## Which of the crystals of three elements has the wanted minimum direct gap

We searched 11 crystals of three elements for one with a minimum direct gap of 7.169 eV, within 0.200 eV, computing the minimum direct gap of each candidate in turn with HSE06@PBE in GPAW. Before the calculations, the structures were relaxed with a different method, PBE. The candidates and their known mean atomic mass are as follows.

| candidate | mean atomic mass (u) |
|---|---|
| Ga3AlAs4 (P-43m) | 66.98 |
| ZnBeS2 (P3m1) | 34.63 |
| KBrO3 (R3m) | 33.40 |
| NaS2N (Imm2) | 25.28 |
| GeSn3O8 (C2/m) | 46.40 |
| RbAu2Br3 (Cmcm) | 119.85 |
| LiAgF2 (I-42d) | 38.20 |
| CaCO3 (Ama2) | 20.02 |
| BaMg2As2 (P-3m1) | 67.16 |
| Cs2PdCl4 (P4/mmm) | 73.43 |
| AlBO3 (R-3c) | 17.16 |

In earlier results for crystals of three elements, the minimum direct gap was mostly smaller where the mean atomic mass was higher. The search uses this as a guide.

A first calculation for GeSn3O8 yields a minimum direct gap of 2.314 eV.

The value is below the target, and the next candidate therefore has a lower mean atomic mass. For AlBO3, with 17.16 u, the result is 8.027 eV.

Joining the last two results by a straight line suggests a mean atomic mass of roughly 21.55 u. The closest remaining candidate is CaCO3, at 20.02 u, which yields 7.071 eV.

The result falls within the tolerance, so this is the crystal the search was looking for.